At which biaxial strain in the (100) plane does the volume per atom of Hg5TeS4 (I-4m2) reach 27.766 Å³, within 0.040 Å³? We answer this with PBEsol calculations in VASP. Only the settings 0, +1, +2 and +3 % are available, so the search is limited to these values.

We start at 0 % and get 27.205 Å³. So far the result is too low. We know that stretching a crystal usually gives it more volume, so the next run uses +1 %. It gives 27.467 Å³. A straight line through the last two runs reaches the target at about +2.1 %. The nearest available setting is +2 %, which gives 27.748 Å³. The value lies within the tolerance of the target, so no further runs are needed.